## Locating a wanted maximum atomic spin moment among crystals that contain manganese

One candidate at a time, calculations with PBE in Quantum ESPRESSO 7.5 determine the maximum atomic spin moment until one of 9 crystals that contain manganese gives 4.251 μB within 0.080 μB.

Earlier calculations provide the volume per atom of every candidate. The table shows these values.

| candidate | volume per atom (Å³) |
|---|---|
| MnFeSb2O6 (Cm) | 13.580 |
| BaMn4O8 (R-3m) | 13.879 |
| MnCrSe2 (P4/mmm) | 19.282 |
| BaMnIrAs2 (I-4m2) | 21.562 |
| MnCo (P4/mmm) | 10.541 |
| Mn2CdTe3 (P-6m2) | 25.558 |
| CaMnCo10 (P6/mmm) | 13.278 |
| MnAlNi (P6_3/mmc) | 12.675 |
| K2MnF4 (I4/mmm) | 17.051 |

In earlier results for crystals that contain manganese, the maximum atomic spin moment is mostly larger when the volume per atom is larger. The candidates are chosen with this in mind. A calculation for MnAlNi, the first candidate, gives a maximum atomic spin moment of 2.960 μB. Too low. A candidate with a larger volume per atom follows, namely MnCrSe2 at 19.282 Å³, and yields 4.204 μB. This crystal meets the target of 4.251 μB, so no further candidate follows.